For 12 crystals of space group P4/mmm that contain molybdenum, the density is computed one by one with r2SCAN using the unnamed code, until a value of 4.24 g/cm³ within 0.30 g/cm³ is found.

For each candidate, the mean atomic mass is available in advance, as shown below.

| candidate | mean atomic mass (u) |
|---|---|
| ReMoO6 | 47 |
| Ti2NiMo | 63 |
| Li5MoAs2N | 33 |
| TiAlMo2 | 67 |
| Al2Mo | 50 |
| HfMoN2 | 76 |
| ZrMoN2 | 54 |
| Pt2WMo | 167 |
| TiMoN2 | 43 |
| K2RuMoO6 | 37 |
| HfNbMo2N4 | 65 |
| WMoS6 | 59 |

Among crystals of space group P4/mmm that contain molybdenum, those with a higher mean atomic mass have mostly been found to have a higher density as well. The choice is guided accordingly.

The search is begun with Ti2NiMo, for which 7.13 g/cm³ is obtained. The value exceeds the target. Next, K2RuMoO6 is chosen for its lower mean atomic mass (37 u), and 5.20 g/cm³ is obtained. As the value lies above the target, Li5MoAs2N is selected, having a lower mean atomic mass of 33 u. It gives 4.02 g/cm³. This is the crystal that was sought, and the search ends after three runs.